Objective: a film height of 3.68 Å ± 0.01 Å for ZrTe2 (single layer), reached by adjusting the biaxial strain in its plane. Method: PBEsol, run in GPAW. The search is confined to -1.5, -0.75, 0, +0.75 and +1.5 %, since runs are possible at these settings only.

Starting at +0.75 %, the result is 3.60 Å. Below target. A run at +1.5 % is added to determine the direction and returns 3.57 Å. By a linear estimate the target lies at about -1.25 %. The nearest setting, -1.5 %, is run next and gives 3.68 Å. This agrees with the target within tolerance, which ends the search.